## How to tune the mean nearest-neighbour distance of Ti2SiGe (C2/m) through the shear strain between [001] and [010]

Our goal is a mean nearest-neighbour distance of 2.57 Å for Ti2SiGe (C2/m), within 0.01 Å, and the setting we can change is the shear strain between [001] and [010]. We find it by running PET-OMAD-S calculations in UPET 0.3.1. The settings available to us are limited to 0, +1.8, +3.6 and +5.4 %, so the search has to stay within these values.

As a starting point we choose 0 %, and the calculation gives 2.62 Å. A value that is too high at an extreme setting narrows the search a good deal: only the settings on one side are left. Following this, we move on to +3.6 %. The calculation gives 2.59 Å. The last two runs define a straight line, and that line reaches the target near +6.0 %. The closest setting on offer is +5.4 %. It gives 2.57 Å. We have reached 2.57 Å within the tolerance, and the search ends here.

To keep track of the steps, all runs are collected here in the order they were carried out.

| strain (%) | mean nearest-neighbour distance (Å) |
|---|---|
| 0 | 2.62 |
| 3.6 | 2.59 |
| 5.4 | 2.57 |